For CrWO6 (P4/mmm), the pressure yielding a lattice parameter a of 3.69 Å to within 0.01 Å is sought. PBEsol calculations with VASP 6.6.1 are used for this purpose. Runs could be performed at 0, 3, 6 and 12 GPa only.

The first run, at 0 GPa, gives 3.73 Å.
The value obtained so far was too high. Since pressure usually shortens the lattice parameters, the search was moved to 3 GPa, where 3.71 Å was obtained.
The target is estimated at roughly 6.0 GPa by a straight line through the last two points. The calculation is performed at the nearest available setting, 6 GPa, giving 3.69 Å.
The result falls within the tolerance, and the search was terminated at this point.